### Finding the number of layers that gives TaTe2 (P6_3/mmc) a chosen density of states near the Fermi level

For TaTe2 (P6_3/mmc), we look for the number of layers that gives a density of states near the Fermi level of 0.804 states/eV per atom, to within 0.010 states/eV per atom. Each run is an LDA (VWN) calculation in FLEUR. The crystal structures used here had been relaxed beforehand with PBE+D3(BJ). We can carry out runs at 1, 2, 3 and 5 layers and at no other settings.

Our first calculation is made at 1 layer. It gives 1.033 states/eV per atom.

An extreme setting was used first, and it produced a value above what we want. The search can only go one way from there. The next run, with 3 layers, gives 0.843 states/eV per atom.

The last step went the right way but not far enough, so we go on to 5 layers. This gives 0.810 states/eV per atom.

That is close enough to the target of 0.804 states/eV per atom, so we stop.